The question for AlNiCuMo (Pmmm) is at which biaxial strain in the (001) plane its strain normal to the plane reaches 0.6 %, within 0.1 %. We answer it with PBEsol calculations in VASP. For this study, runs are limited to -1, -0.5, +0.5 and +1 %, with nothing in between.

The first run, at +1 %, gives -1.3 %. So far the result is too low. We know that a crystal that is stretched in a plane usually gets thinner across it, so that points to -0.5 % as the next setting. It gives 0.6 %. The search ends here, since this is within the tolerance. Total: two runs.